# Biaxial strain in its plane as a control parameter for the film height of Sc4CCl4O (single layer)

This protocol describes a search for the biaxial strain in its plane at which the film height of Sc4CCl4O (single layer) equals 5.64 Å within 0.01 Å. All runs use PBEsol in Quantum ESPRESSO. Each run must use one of the settings 0, +0.75, +1.5 and +3 %. Other settings are not available.

Run 1 is made at +0.75 %. Result: 5.70 Å. This is too high, and one point alone does not tell us which way to move. The second run, at +3 %, gives 5.63 Å. With this, the target of 5.64 Å is met within the tolerance, and the search stops. For reference, interpolation between the runs gives about +2.679 % for exactly 5.64 Å.